Which pressure gives FeSi (P2_13) the density we want

Take FeSi (P2_13). Which pressure gives it a density of 6.66 g/cm³, to within 0.02 g/cm³? We'll find out by running PBE in VASP. The choices are 0, 4, 8, 12 and 16 GPa. Those are the only settings we can run.

Start with 0 GPa. It comes out at 6.34 g/cm³. The last value was too low. We know pressure raises the density. That tells us the side to search. 4 GPa is next, and it gives 6.45 g/cm³. Draw a straight line through the last two runs. It hits the target at about 11.6 GPa. The nearest setting we can use is 12 GPa. There we get 6.65 g/cm³. That is inside the tolerance. We end the search after three runs.